Goal: find the share of Ru replaced by Ir that gives Ru (hcp) a mean nearest-neighbour distance of 2.71 Å, to within 0.01 Å. Method: PET-OMAD-S in UPET 0.3.1. The available settings are 0, 25, 50, 75 and 100 %. No other values can be run.

First run: 0 %. Result: 2.63 Å.

As the first run was made at an end of the range and fell short, there is just one direction left to explore. Trying 25 % gives 2.64 Å.

Not far enough yet. The next run goes on to 50 %. It gives 2.65 Å.

The last step went the right way, but not far enough. So we go further, to 75 %. This gives 2.67 Å.

That moved toward the target but did not reach it. We continue to 100 %, which gives 2.71 Å.

Close enough. The search stops after five runs.

Table of runs, in the order made:

```
share replaced (%)  mean nearest-neighbour distance (Å)
0                                                  2.63
25                                                 2.64
50                                                 2.65
75                                                 2.67
100                                                2.71
```